## Screening crystals of three elements by density

To identify, among 10 crystals of three elements, a crystal with a density of 10.9 g/cm³ to within 0.4 g/cm³, PBEsol calculations in the unnamed plane-wave code are carried out for one candidate after another.

The table below gives the mean atomic mass of each candidate, which is known in advance.

```
candidate          mean atomic mass (u)
TiTa2W (Heusler)                    148
InCuPd2 (P4/mmm)                     98
NbSb5O6 (I4/mmm)                     66
AlB2N3 (Cmc2_1)                      15
Mg2GeO4 (P-3m1)                      26
Pd6MoSi6 (P6/mmm)                    69
Mg3Fe3As4 (P-43m)                    54
MgNbPt2 (P4/mmm)                    127
NiPd2Sn (P4/mmm)                     98
ZrVO4 (Pmc2_1)                       34
```

Among crystals of three elements, a higher mean atomic mass has generally gone together with a higher density in earlier results. The search makes use of this. For Pd6MoSi6, the first crystal calculated, the density is 8.0 g/cm³. Being too low, the result points towards a higher mean atomic mass. The choice falls on InCuPd2 (98 u), which gives 10.9 g/cm³. This crystal therefore meets the requirement, and the search is complete.